Finding the biaxial strain in the (0001) plane that gives Ti4CrN3 (P6_3/mmc) the wanted strain normal to the plane

Goal: the biaxial strain in the (0001) plane that brings the strain normal to the plane of Ti4CrN3 (P6_3/mmc) to -0.20 %, within 0.03 %. Each run is a calculation with PBEsol in VASP. For reference, the settings that can be run are -1, -0.5, +0.5 and +1 %. Values in between cannot be computed directly.

The run at -1 % comes out at 0.31 %. So far the result is too high. It is known that a crystal that is stretched in a plane usually gets thinner across it. That points to -0.5 % as the next setting, and it gives 0.16 %. Linearly, the last two runs point to about +0.70 %. The run at +0.5 %, as close as the settings allow, gives -0.19 %. The target of -0.20 % is now met within the tolerance, so the search ends after three runs.